There are 15 crystals that contain tungsten to choose from, and the aim is a formation energy of 0.314 eV/atom, within 0.070 eV/atom. Each candidate's formation energy is computed separately at the PBE level in CP2K.

Each candidate's mean atomic mass is known from the outset and appears in the table that follows.

```
candidate             mean atomic mass (u)
VWO5 (Pmm2)                             45
TaNbWC3 (I4mm)                          82
WO2 (P2_1/c)                            72
Ta2WMoSi8 (C222)                        72
CrW7 (C2/m)                            167
TaNbW6Si6Ge2 (Fmm2)                    106
NbVW2Si4Ge4 (Pmma)                      76
AlFe2W (Heusler)                        81
TaNbW2S8 (Cmm2)                         75
TiWMoSnS8 (P-1)                         59
WC (WC type)                            98
Hf6W6Bi3Sb (R3)                        183
HfW5N6 (P-6m2)                          98
FeCoW4B4 (C2/m)                         89
Zn3WPb3Sb2O14 (P321)                    64
```

For crystals that contain tungsten, previous results indicate that the formation energy tends to be higher when the mean atomic mass is higher. This tendency informs which candidate is tried.

We begin with TiWMoSnS8, which gives −0.690 eV/atom. The value lies below the target, and TaNbW6Si6Ge2, whose mean atomic mass of 106 u is higher, is tried next. The result is 0.123 eV/atom. As the result falls short of the target, the next candidate should have a higher mean atomic mass. CrW7, with 167 u, yields 0.046 eV/atom. That CrW7 moves the result away from the target indicates that the mean atomic mass is only a partial guide. The search is continued. Being too low, the result points towards a higher mean atomic mass. The choice falls on Hf6W6Bi3Sb (183 u), which gives 0.308 eV/atom. This crystal therefore meets the requirement, and the search is complete.